Share of Te replaced by Se as a handle on the mean nearest-neighbour distance of Li2AlGaTe4 (Pc)

The goal is to find the share of Te replaced by Se at which the mean nearest-neighbour distance for Li2AlGaTe4 (Pc) comes to 2.683 Å, within 0.010 Å. I ran PET-OMat-S calculations in UPET 0.3.1 at several settings. For reference, the setup only allows runs at 0, 37.5, 50, 75 and 100 %.

Starting at 37.5 %, the result is 2.544 Å. That falls short of the target. To find the direction, the second run is at 75 %, giving 2.490 Å.

The value moved away from the target, so 0 %, on the other side, is next. The result is 2.683 Å. This one is inside the tolerance, which ends the search.